## Finding the strain along [110] under uniaxial stress that gives Al3InAs4 (P-43m) a chosen uniaxial stress

The goal is to find the strain along [110] under uniaxial stress that gives Al3InAs4 (P-43m) a uniaxial stress of 0.890 GPa, within 0.090 GPa. Calculations with PBE in VASP are used for this. We were limited to runs at -1, -0.5, +0.5 and +1 %.

The first run, at -0.5 %, gives -0.479 GPa. So far the result is too low. Since more stretching needs more tensile stress, the next setting should be +0.5 %. The run with +0.5 % gives 0.458 GPa. The last two runs define a straight line. This line reaches the target at roughly +0.96 %. The run at the nearest setting, +1 %, gives 0.911 GPa. This value is close enough to 0.890 GPa. No further runs are needed.